Calculations with HSEsol in VASP 6.6.1 were run for NaLiH2 (P4/mmm) to find the biaxial strain in the (001) plane giving a minimum direct gap of 4.912 eV, within 0.007 eV. Structural relaxation had been carried out earlier with PBEsol, and the relaxed structures were used as given. Calculations were possible only at -2, -1, 0, +1 and +2 %, so the search was restricted to these settings.

The search began with a run at -2 % and a result of 4.952 eV.
The first result, obtained at the end of the available range, was too high. Only one direction was left to search, and 0 % was tried next. It gave 4.878 eV.
Drawing a straight line through the last two results gave about -0.9 % for the target. The run at -1 %, the nearest possible setting, gave 4.913 eV.
This met the requirement, and no further runs were made.